Among 10 crystals of space group R-3m, we look for a volume per atom of 12.4 Å³, within 0.6 Å³, by computing one candidate at a time with r2SCAN in GPAW. All candidates come with a known mean atomic mass, given in the following table.

\begin{tabular}{lr}
\hline
candidate & mean atomic mass (u) \\
\hline
V3Sb2 & 79.27 \\
NaTlO2 & 64.84 \\
YTlS2 & 89.35 \\
NbMo & 94.43 \\
ZrAg & 99.55 \\
NbWSi2 & 83.23 \\
NbVC2 & 41.97 \\
SrHg2As2 & 127.73 \\
NbMo2B6 & 38.85 \\
PtGeO2 & 74.93 \\
\hline
\end{tabular}

We select candidates using earlier results for crystals of space group R-3m, in which a higher mean atomic mass mostly accompanies a larger volume per atom.

Our first calculation, for NbMo, gives 17.2 Å³. The value exceeds the target. We therefore choose PtGeO2, whose mean atomic mass is lower at 74.93 u, and obtain 12.2 Å³. With this result inside the tolerance, the search identifies this crystal and concludes after two runs.